Which biaxial strain in the (001) plane gives TaNbAs2 (Imm2) a density of 10.186 g/cm³? We accept any result within 0.020 g/cm³. To find out, we run PBEsol calculations in SIESTA 5.4.2. Only the following settings can be chosen for a run: -2.4, -1.2, 0, +1.2 and +2.4 %.

The first run is at +1.2 %. It gives 10.059 g/cm³.

The current value is too low. Here the physics helps, since stretching a crystal usually lowers its density. The next setting is therefore -1.2 %. It gives 10.296 g/cm³.

Let us use a straight line through the last two results. It suggests about -0.1 %. The closest setting we can run is 0 %. The result there is 10.184 g/cm³.

This is within the tolerance. So the search stops here.